Which of 11 films with (110) faces has an ionisation energy of 7.2 eV, to within 0.2 eV? The ionisation energy is calculated for one candidate at a time, with LDA in VASP. Before these calculations, all structures were relaxed using PBE.

For each candidate the band gap is known from earlier work, and the values are shown below.

| candidate | crystal structure | film | band gap (eV) |
|---|---|---|---|
| SiO2(110) | C222_1 | 4.4 Å | 5.27 |
| PbSnS2(110) | Pmc2_1 | 14.8 Å | 1.14 |
| BN(110) | zinc blende | 5.1 Å | 2.43 |
| InSb(110) | zinc blende | 14.1 Å | 0.32 |
| SnSiO4(110) | C222_1 | 15.8 Å | 2.41 |
| Pb2SeS(110) | P4/mmm | 6.1 Å | 1.32 |
| HfO2(110) | I4_1/amd | 5.7 Å | 3.68 |
| GaAs(110) | zinc blende | 12.2 Å | 0.71 |
| SiGeO4(110) | C222_1 | 15.2 Å | 3.79 |
| SiC(110) | zinc blende | 6.2 Å, H-capped | 2.38 |
| Ga2Ag2TeS3(110) | – | 8 Å, Te at the surface | 1.56 |

To guide the choice, we rely on earlier results for films with (110) faces: where the band gap is larger, the ionisation energy is mostly higher as well.

The first candidate is InSb(110), whose ionisation energy comes out at 4.7 eV. The result is below the target, so we move to a crystal with a larger band gap. We choose BN(110) (2.43 eV), which gives 6.8 eV. The value lies below the target, and the next choice is therefore SiGeO4(110), with a larger band gap of 3.79 eV. Its result is 8.6 eV. To bring the value down, we pick a crystal with a smaller band gap: HfO2(110), at 3.68 eV. This gives 7.1 eV. This time the target is met: HfO2(110) gives 7.1 eV. In total, four runs were needed.